We search 12 crystals that contain oxygen for a density of 6.560 g/cm³, within 0.090 g/cm³, calculating one candidate after another with LDA in CP2K 2026.2. This table gives the known mean atomic mass for every candidate.

<table>
<tr><th>candidate</th><th>structure</th><th>mean atomic mass (u)</th></tr>
<tr><td>Zr2CO</td><td>R-3m</td><td>52.6</td></tr>
<tr><td>NaAgO</td><td>half-Heusler</td><td>49.0</td></tr>
<tr><td>MgZn2CdO4</td><td>Amm2</td><td>41.4</td></tr>
<tr><td>CdTiO3</td><td>Imma</td><td>41.7</td></tr>
<tr><td>Sc2Ge2O7</td><td>C2/c</td><td>31.6</td></tr>
<tr><td>GaInO3</td><td>Cm</td><td>46.5</td></tr>
<tr><td>ZnMoO4</td><td>I4_1/a</td><td>37.6</td></tr>
<tr><td>HgGeO3</td><td>R32</td><td>64.2</td></tr>
<tr><td>CaIn2O4</td><td>spinel</td><td>47.7</td></tr>
<tr><td>Si3Bi4O12</td><td>I-43d</td><td>58.5</td></tr>
<tr><td>SnO</td><td>P4/nmm</td><td>67.4</td></tr>
<tr><td>Ge3Sb2O9</td><td>P6_3/m</td><td>43.2</td></tr>
</table>

In earlier results for crystals that contain oxygen, the density was mostly higher where the mean atomic mass was higher. This tells us which candidate to try next.

Starting with Zr2CO, we get 7.266 g/cm³.

Too high. We move to a lower mean atomic mass and take GaInO3, with 46.5 u, which gives 6.563 g/cm³.

So this crystal is the one we were looking for.